## Crystals that contain zinc: finding a match for a target band gap

We're looking among 10 crystals that contain zinc for one with a band gap of 3.865 eV, to within 0.100 eV. We work through them one by one, using r2SCAN+D3(BJ) in the unnamed code.

Here is the mean nearest-neighbour distance of each candidate, from earlier calculations:

```
candidate             mean nearest-neighbour distance (Å)
ZnH14C14N2Cl2O (P-1)                                1.233
ZrZnO3 (C2/m)                                       1.984
MgZn2Te3 (Imm2)                                     2.655
MgZnH4O4 (C2/m)                                     1.186
Zn4CdSe4S (Imm2)                                    2.432
ZnGeO3 (R-3)                                        1.891
ZnHgSeS (P3m1)                                      2.438
Zn2Al7 (P-31m)                                      2.780
ZnGa2CdCu2S6 (P1)                                   2.290
MgZnCd2Te4 (I-4)                                    2.705
```

Looking at earlier results for crystals that contain zinc, we see that a larger mean nearest-neighbour distance usually comes with a smaller band gap. That tells us where to look.

First up is Zn2Al7: 0.000 eV. Too low. Next is MgZnH4O4, whose mean nearest-neighbour distance is smaller at 1.186 Å, and it gives 3.768 eV. So the search stops here: this crystal is the one, found after two runs.